We want to find the biaxial strain in the (0001) plane that brings the mean nearest-neighbour distance of GaSe (R3m) to 2.418 Å, give or take 0.001 Å, using LDA in VASP. Runs can be done at -2, -1, 0, +1 and +2 %, but not at any setting in between or beyond.

The search begins at 0 %, with a result of 2.424 Å.

The value we have is too high, and we know that stretching a crystal usually moves its atoms apart. That points us to -2 %. This run gives 2.412 Å.

A straight line through the last two runs reaches the target at about -1.0 %. The nearest available setting is -1 %, which gives 2.418 Å.

This result is close enough, so no further runs are needed.